**Tuning the band gap of MgSe (NiAs type) by share of Se replaced by S**

The band gap of MgSe (NiAs type) should reach 3.03 eV within 0.05 eV. The share of Se replaced by S is varied to find the point. Method: PBEsol, program: the unnamed code. The available settings are 0, 16.7, 66.7, 83.3 and 100 %. No others can be run.

The first run is at 100 %. It gives 3.34 eV. An extreme setting was used for the first run. The value it gave was too high. The search can only move one way from there. 66.7 % came next. It gave 3.01 eV. Done. 66.7 %, with 3.01 eV. Total: two runs.